For AlCu (C2/m), the density should come to 5.277 g/cm³, within 0.006 g/cm³, and the task is to find the strain along [001] under uniaxial stress that does this. Calculations are made with MACE-MPA-0 in MACE 0.3.16. Runs are possible only at the following settings: 0, +1.5, +3 and +4.5 %.

At 0 % the result is 5.355 g/cm³. The value so far is too high. Since stretching a crystal usually lowers its density, the next run moves to +3 %, which gives 5.275 g/cm³. With this result inside the tolerance, the search is complete after two runs. Between the runs, an interpolation puts the exact value of 5.277 g/cm³ at about +2.93 %.